Selection from films with (100) faces on the basis of band gap

The aim was to find which of 10 films with (100) faces has a band gap of 4.665 eV to within 0.100 eV. Candidates were calculated one after another with Quantum ESPRESSO 7.5 at the PBEsol level.

For each candidate, the mean nearest-neighbour distance obtained in earlier calculations is summarized in the table below.

| candidate | crystal structure | film | mean nearest-neighbour distance (Å) |
|---|---|---|---|
| Pd2SiGe(100) | Pmn2_1 | 7.0 Å | 2.408 |
| AlB2N3(100) | I-4m2 | 5.4 Å | 1.502 |
| HfTiO4(100) | P-42_1m | 4.7 Å | 1.856 |
| ZrSiO4(100) | I-4m2 | 9.3 Å | 1.812 |
| CO2(100) | P4_12_12 | 4.0 Å | 1.244 |
| Al2BSbAs2(100) | Imm2 | 7.8 Å | 2.227 |
| VBS4(100) | I-4 | 5.1 Å | 1.980 |
| Sr2CN2Cl2(100) | C2/m | 9.5 Å | 2.030 |
| HfTiN(100) | Cmmm | 3.5 Å | 2.093 |
| Na3VO4(100) | I-42m | 12.5 Å | 1.912 |

Earlier results for films with (100) faces show that those with a larger mean nearest-neighbour distance mostly have a smaller band gap. This trend was used to guide the choice of candidates.

A value of 0.000 eV was obtained for the first candidate, Pd2SiGe(100). Since the value fell short of the target, AlB2N3(100), with a smaller mean nearest-neighbour distance of 1.502 Å, was calculated next, yielding 1.935 eV. A crystal with a smaller mean nearest-neighbour distance was required, since the result was too low. For CO2(100), with 1.244 Å, the calculation yielded 4.713 eV. After three runs, CO2(100) was identified as meeting the target of 4.665 eV, with 4.713 eV.